## Selecting among nitrogen-doped crystals by maximum gap near the Fermi level

Among 15 nitrogen-doped crystals, one is to be found whose maximum gap near the Fermi level equals 0.5 eV within a tolerance of 0.1 eV. The candidates are calculated one after another, with r2SCAN+D3(BJ) in the unnamed code. Earlier calculations give the change in volume per atom of the candidates, which is tabulated below.

\begin{tabular}{lrrr}
\hline
candidate & crystal structure & defect & change in volume (\%) \\
\hline
HgO & Pnma & N-doped, cell of 32 atoms & 0.4 \\
Sr2ZrHfO6 & I4/m & N-doped, cell of 30 atoms & 0.6 \\
Ba2ZrTiO6 & Fm-3m & N-doped, cell of 40 atoms & 0.6 \\
Zr3Se4S2 & P-3m1 & N-doped, cell of 36 atoms & -2.0 \\
MgTa2O6 & Pmn2\_1 & N-doped, cell of 36 atoms & 0.6 \\
K2TaSbO6 & Fm-3m & N-doped, cell of 40 atoms & 0.7 \\
Ga2O3 & C2/m & N-doped, cell of 30 atoms & 0.8 \\
HfSiC2 & P3m1 & N-doped, cell of 36 atoms & -0.4 \\
ScAlIn2O6 & P-6m2 & N-doped, cell of 30 atoms & 0.6 \\
Cu2GeSe2S & Cmc2\_1 & N-doped, cell of 36 atoms & -3.0 \\
BiSb3Te5Se & R3m & N-doped, cell of 40 atoms & -1.9 \\
Ba2ScTaO6 & P4/mmm & N-doped, cell of 40 atoms & 0.4 \\
Ba2ZnMoO6 & Fm-3m & N-doped, cell of 40 atoms & 0.4 \\
NaLiNb2O6 & R3 & N-doped, cell of 40 atoms & 0.5 \\
InGaZnO4 & R3m & N-doped, cell of 28 atoms & 0.6 \\
\hline
\end{tabular}

Among nitrogen-doped crystals, a larger change in volume per atom has mostly been found to go with a larger maximum gap near the Fermi level. The choice of candidates is guided accordingly.

A first calculation is made for N-doped Sr2ZrHfO6, giving 3.2 eV. Since the result exceeds the target, the next candidate should have a smaller change in volume per atom. N-doped Cu2GeSe2S is chosen (-3.0 %), and 0.4 eV is obtained. The target of 0.5 eV is met by N-doped Cu2GeSe2S, for which 0.4 eV is obtained. In all, two runs were needed.